Among 14 crystals that contain caesium, I searched for one with a minimum direct gap of 10.67 eV, within 0.30 eV. The calculations used G0W0@PBE in VASP, one candidate per run. I took structures that had already been relaxed with PBEsol.

Below is the mean atomic mass of each candidate, known before the search.

| candidate | structure | mean atomic mass (u) |
|---|---|---|
| CsCdCl3 | cubic perovskite | 70.3 |
| CsMgF3 | cubic perovskite | 42.8 |
| Cs2GaAgF6 | Fm-3m | 55.7 |
| CsBrO3 | R3m | 52.2 |
| CsCl | CsCl type | 84.2 |
| CsCdBr3 | cubic perovskite | 97.0 |
| Cs2NaYCl6 | Fm-3m | 59.0 |
| Cs2PdBr6 | Fm-3m | 94.6 |
| CsHfTlF6 | P3m1 | 70.0 |
| Cs2TiCl6 | Fm-3m | 58.5 |
| CsAu | CsCl type | 164.9 |
| Cs2RbI3 | I4/mmm | 122.0 |
| CsKHfF6 | P3m1 | 51.6 |
| CsRbCl2 | P-3m1 | 72.3 |

Earlier results tell us something about crystals that contain caesium. When the mean atomic mass is higher, the minimum direct gap is mostly smaller. I relied on that.

CsHfTlF6 came first. Its minimum direct gap is 8.88 eV. Too low, so I picked CsKHfF6, whose mean atomic mass is lower at 51.6 u. Its result is 10.63 eV. That matches the target of 10.67 eV. The search ends with this crystal, after two runs.